Using PBE in GPAW 26.7.0, we search for the pressure at which Li2PdI6 (I4/mmm) has a mean nearest-neighbour distance of 2.9345 Å, to within 0.0030 Å. Calculations are available only at 0, 0.5, 1 and 1.5 GPa.

We begin at 0 GPa, which gives 2.9720 Å.

The value so far is too high. Since pressure usually brings the atoms closer together, the next run used 1 GPa, which gave 2.9366 Å.

This result lies within the tolerance, which ends the search after two runs.